# A target maximum zone-centre phonon frequency without LO shift among crystals with the rock-salt structure

Using optB88-vdW in SIESTA, the maximum zone-centre phonon frequency without LO shift is calculated candidate by candidate until one of the 8 crystals with the rock-salt structure comes within 20.00 cm⁻¹ of 410.46 cm⁻¹.

Listed below is the volume per atom of the candidates, as found in earlier calculations.

```
candidate	volume per atom (Å³)
ZrC	13.13
NbC	11.38
KCl	30.48
TaC	11.25
PbS	27.47
TiC	10.25
PbTe	35.78
HfC	12.56
```

For crystals with the rock-salt structure, earlier results suggest that the maximum zone-centre phonon frequency without LO shift is mostly lower where the volume per atom is larger. Candidates are chosen with this in mind.

A first calculation for PbS yields a maximum zone-centre phonon frequency without LO shift of 76.62 cm⁻¹. The result falls short of the target. Moving to a smaller volume per atom, the next candidate is TaC (11.25 Å³), which gives 533.81 cm⁻¹. The last two results, joined by a straight line, point to a volume per atom near 15.63 Å³. Next is ZrC, whose volume per atom of 13.13 Å³ is the closest remaining. The result is 420.82 cm⁻¹. The search ends here, since this crystal meets the target of 410.46 cm⁻¹.